We wanted to find the pressure at which the lattice parameter c of CdSnO2 (P4mm) came to 4.42 Å, within 0.02 Å, and answered this with rev-vdW-DF2 calculations in VASP. Calculations were limited to the settings 0, 1.5, 3 and 4.5 GPa.

A first run was made at 3 GPa. It gave 4.11 Å.
At this stage the value was too low. It is known that pressure usually shortens the lattice parameters. The search therefore continued with 1.5 GPa, and the result was 4.24 Å.
Drawing a straight line through the last two results, we estimated the target at about -0.6 GPa. We ran at 0 GPa, the nearest available setting, and obtained 4.41 Å.
The result was close enough to 4.42 Å, within the tolerance, and the search stopped here.